Finding the pressure that gives GeBiSbSe4 (I-4m2) the right lattice parameter a

To settle which pressure yields a lattice parameter a of 5.5425 Å for GeBiSbSe4 (I-4m2), within 0.0070 Å, a series of LDA calculations was run in CP2K. Because runs can only be performed at 0, 1.5, 3, 4.5 and 6 GPa, the question comes down to choosing among these settings.

The first run, at 0 GPa, gives 5.6867 Å.
So far the result is too high. Physics offers a guide here: pressure usually shortens the lattice parameters. Following that hint, the next run uses 1.5 GPa and yields 5.6450 Å.
Fitting a straight line to the last two points puts the target near 5.2 GPa. At 4.5 GPa, the nearest setting available, the result is 5.5724 Å.
A straight line through the last two runs reaches the target at about 5.7 GPa. The nearest available setting is 6 GPa, which gives 5.5408 Å.
The result sits close enough to the target to count as a hit, and the search finishes after four runs.